A search among crystals of space group Pmm2 that contain silicon for a prescribed density

Calculations with r2SCAN, performed in GPAW 26.7.0 for one candidate at a time, are used to find which of 10 crystals of space group Pmm2 that contain silicon has a density of 8.1 g/cm³ to within 0.2 g/cm³. The candidates are listed below together with their mean atomic mass, which is known beforehand.

```
candidate   mean atomic mass (u)
TiWSi2                     71.97
ZrTiW2Si4                  77.39
HfMoSi2                    82.65
TiMoSi2                    50.00
Ti2TaMoSi4                 60.62
ZrMoSi2                    60.84
Si11Ge                     31.80
Hf2TiNbSi8                 60.20
Si4Ge3Sn                   56.12
GeSiC2                     31.18
```

For crystals of space group Pmm2 that contain silicon, earlier results indicate that the density is mostly higher where the mean atomic mass is higher. This trend is used to choose the next candidate. For TiMoSi2, the first candidate, the density comes out as 5.7 g/cm³. The value is below the target. A higher mean atomic mass is therefore sought, and TiWSi2 (71.97 u) is calculated next, giving 8.2 g/cm³. The search among the crystals is therefore complete, with this crystal meeting the target of 8.1 g/cm³.